This section identifies which of 11 crystals of three elements reaches a minimum direct gap of 2.0 eV to within 0.1 eV. Each candidate is calculated in turn with rSCAN in VASP 6.6.1. Prior to these calculations, the structures were relaxed with PBEsol.

The mean atomic mass, known beforehand for all candidates, is given in the table below.

| candidate | structure | mean atomic mass (u) |
|---|---|---|
| GaAlSb2 | Cm | 85 |
| ZrHfO4 | P2_1/m | 56 |
| TaBiO4 | Pmn2_1 | 76 |
| Ag4Cl3F | P4/mmm | 70 |
| Zr3N2O3 | Cmc2_1 | 44 |
| Ru2SiGe | P2_1 | 76 |
| NbNO | P2_1/c | 41 |
| MgZn3Te4 | I-42m | 91 |
| NbPO5 | Pnma | 29 |
| CeHfO4 | C2/c | 64 |
| MgZnO2 | R-3m | 30 |

For crystals of three elements, earlier results indicate that the minimum direct gap is mostly smaller where the mean atomic mass is higher. This trend guides the search.

As the first candidate, TaBiO4 has a minimum direct gap of 3.0 eV. Since the result exceeds the target, the next candidate has a higher mean atomic mass. This is MgZn3Te4 (91 u), which gives 2.0 eV. With a result matching 2.0 eV, this crystal is the one sought, identified after two runs.